Out of 12 crystals of three elements, I looked for one with a maximum zone-centre phonon frequency without LO shift of 282 cm⁻¹, within 20 cm⁻¹. Each candidate was calculated in turn using PET-OMat-S in UPET.

Values of the bulk modulus from earlier calculations are available for all the candidates and are listed in the table.

| candidate | structure | bulk modulus (GPa) |
|---|---|---|
| MnPtAs | half-Heusler | 113 |
| Zn2CdNi | P4/mmm | 79 |
| NiAuSn | I4/mmm | 103 |
| Fe3SeO6 | R3 | 72 |
| CuAg5Sn2 | Pmm2 | 74 |
| Al3Cu2Ir | P4/mmm | 147 |
| FeCo2Ni | I-4m2 | 178 |
| MnCdTe2 | Pmn2_1 | 37 |
| Sc3In2N5 | I4/mmm | 180 |
| TiTaCu | P4/nmm | 140 |
| VSi5C6 | P3m1 | 205 |
| Zr4Pt7Ge6 | Im-3m | 152 |

Previous results indicate that, for crystals of three elements, those with a higher bulk modulus tend to have a higher maximum zone-centre phonon frequency without LO shift as well. I used this to select the candidates.

The calculation for Zr4Pt7Ge6, the first candidate, gives 228 cm⁻¹. The value is below the target, so the next candidate has a higher bulk modulus. This is FeCo2Ni (178 GPa), which gives 271 cm⁻¹. As this falls within the tolerance, this crystal is the one sought, and no further crystals were examined.